We search for the strain along [001] under uniaxial stress that brings the volume per atom of Si2GeO6 (C2) to 12.992 Å³ within 0.010 Å³, using PBEsol in VASP. Runs are available at -1.2, 0, +1.2 and +2.4 % and at no other setting.

We start at 0 % and obtain 13.083 Å³. The value so far is too high. Since stretching a crystal usually gives it more volume, the search moves to -1.2 %, which gives 12.997 Å³. This falls inside the tolerance, and no further run is needed.